# Share of Ru replaced by Mo as a control on the volume per atom of RuSi (WC type)

The task: find the share of Ru replaced by Mo at which RuSi (WC type) has a volume per atom of 14.502 Å³, within 0.070 Å³. We calculate with PBEsol in the unnamed code. The answer has to come from a fixed set of settings, because runs are possible only at 0, 25, 50, 75 and 100 %.

We begin at 50 %, which gives 13.743 Å³. That is too low, and one run does not show which way to go, so we try 0 %. It gives 13.075 Å³. The value drifts the wrong way, so we switch to the other side with 100 % and obtain 14.539 Å³. This result meets the target within the tolerance, and the search ends. For exactly 14.502 Å³, interpolation between the runs suggests about 97.7 %.